The question here is which of 13 crystals that contain oxygen has a density of 6.100 g/cm³, within 0.100 g/cm³. I calculated the density for one candidate at a time with PBE in SIESTA. Below, each candidate is listed with its mean atomic mass, which is already known.

| candidate | mean atomic mass (u) |
|---|---|
| CaRuO3 (cubic perovskite) | 37.83 |
| TaNbAg2O6 (P4/m) | 58.56 |
| YTaO4 (P2/c) | 55.64 |
| BaTi2PbO6 (Amm2) | 53.63 |
| CrW3O12 (P4/mmm) | 49.72 |
| La2TiZnO6 (R-3) | 48.71 |
| TaNbP2O10 (Pm) | 35.41 |
| LuMgAlO4 (I4mm) | 41.46 |
| CaZr2PbO6 (P4mm) | 52.57 |
| SiGeSnO6 (P1) | 35.05 |
| TiV3O8 (Imm2) | 27.39 |
| Zn4SnO5 (R3m) | 46.02 |
| HfNbSi2O8 (P2) | 37.96 |

Among crystals that contain oxygen, a higher mean atomic mass has mostly gone with a higher density in earlier results. This guided the choice of candidates.

A first calculation for HfNbSi2O8 gave 5.657 g/cm³.

As the result was below the target, the next candidate needed a higher mean atomic mass. LuMgAlO4, with 41.46 u, gave 6.141 g/cm³.

This crystal is the one that was sought, and the search ended after two runs.